**Adjusting the volume per atom of WN (P6_3/mmc) by varying the biaxial strain in the (0001) plane**

To determine the biaxial strain in the (0001) plane at which WN (P6_3/mmc) attains a volume per atom of 10.529 Å³, within 0.040 Å³, a series of PET-OMat-S calculations was carried out in UPET 0.3.1. Calculations are available only at -3, -1.5, 0, +1.5 and +3 %, so the search is confined to these settings.

Starting at 0 %, the calculation gives 10.300 Å³. Because stretching a crystal usually gives it more volume, a result that is too low points to the side of the range where +3 % lies, and the run at that setting gave 10.725 Å³.

The straight line connecting the two latest results crosses the target at about +1.6 %, and the nearest available choice, +1.5 %, gives 10.515 Å³. This lies within the tolerance, and the search ended there.